# Finding the biaxial strain in the (001) plane that gives RuGe (P2_13) a desired maximum zone-centre phonon frequency without LO shift

We want to find the biaxial strain in the (001) plane at which RuGe (P2_13) has a maximum zone-centre phonon frequency without LO shift of 304.79 cm⁻¹, to within 0.50 cm⁻¹, using PBEsol calculations in Quantum ESPRESSO. Calculations are available only at the following settings: -1.5, -0.75, 0, +0.75 and +1.5 %.

The first run, at 0 %, gives 301.05 cm⁻¹.

Being below the target, this result calls for a second run to find the trend. At -0.75 % we obtain 304.60 cm⁻¹. This is close enough to 304.79 cm⁻¹ to end the search, which took two runs in total.